### Screening crystals of four elements by density

Problem: which of 10 crystals of four elements has a density of 3.3 g/cm³, within 0.1 g/cm³? The density is calculated with HSE06 in the unnamed code, one candidate at a time.

The mean atomic mass is already known for each candidate and is listed below.

| candidate | structure | mean atomic mass (u) |
|---|---|---|
| ScAlIn2O6 | C2/m | 39.8 |
| ZnSnSbP | Cc | 84.2 |
| Li6Si2SnF18 | P3 | 20.7 |
| Si3GeSn2N8 | Cc | 36.2 |
| Zn2Sn2SbP3 | C2 | 72.9 |
| Ca2Ti2S3O3 | Fmm2 | 32.0 |
| LiYRhSb | F-43m | 80.1 |
| Sc4AlInN6 | Cmmm | 33.8 |
| Li6SiSn2F18 | P3 | 24.0 |
| Ba2CeRuO6 | Fm-3m | 61.2 |

The choice is guided by earlier results for crystals of four elements: in these, a higher mean atomic mass mostly comes with a higher density.

We start with Sc4AlInN6. The result is 5.1 g/cm³. Since the value exceeds the target, we move to a lower mean atomic mass and take Li6Si2SnF18, whose mean atomic mass is 20.7 u. The result is 3.3 g/cm³. This is the crystal that was looked for. The search took two runs.